At which share of Rh replaced by Ru does the lattice parameter a of Rh (fcc) come to 3.754 Å, within 0.001 Å? This was determined from SCAN calculations in VASP. Only the settings 0, 25, 50, 75 and 100 % are accessible in the present set of runs.

At 25 %, the initial calculation yields 3.769 Å.
To establish a direction after this too-high value, we calculated at 75 %, obtaining 3.754 Å.
This lies within the tolerance, and the search for 3.754 Å ended after two runs.